Finding a crystal with a set density among crystals that contain yttrium

Which of these 10 crystals that contain yttrium has a density of 5.15 g/cm³, to within 0.09 g/cm³? We work through them one at a time with MACE-MPA-0+D3(BJ) in MACE. The candidates and their known mean atomic mass are listed in the table below.

| candidate | mean atomic mass (u) |
|---|---|
| LuYIn2O6 (I-42m) | 59 |
| YTiAl2O6 (I-42m) | 29 |
| Y2TaNbO8 (C222) | 48 |
| SrY2TiO6 (R32) | 41 |
| YTaO4 (I-4m2) | 56 |
| NaLiY2S4 (C2/m) | 42 |
| CaYGaO4 (I4mm) | 38 |
| YAl3O6 (R-3) | 27 |
| YAl2Cu3O6 (C2/m) | 36 |
| YScInN3 (Imm2) | 48 |

Earlier results for crystals that contain yttrium show that those with a higher mean atomic mass mostly have a higher density. We use this to guide the choice among the candidates.

The first candidate is LuYIn2O6. Its density comes out as 7.39 g/cm³. Above target, so we go to CaYGaO4, whose mean atomic mass is lower at 38 u. Result: 5.16 g/cm³. That is within the tolerance, so this is the crystal we were looking for.